Si (diamond): finding the biaxial strain in the (111) plane that gives the wanted volume per atom

The task is to find the biaxial strain in the (111) plane that brings the volume per atom of Si (diamond) to 20.93 Å³, within 0.06 Å³. Calculations with SCC-DFTB in DFTB+ 25.1 answer it. At present the workflow accepts just the settings -2, -1, 0, +1 and +2 %.

We start at 0 % and get 20.34 Å³.

The last run leaves the value too low. It is known that stretching a crystal usually gives it more volume. Accordingly, the next run takes +2 %, giving 20.97 Å³.

This falls within the tolerance, which completes the search in two runs.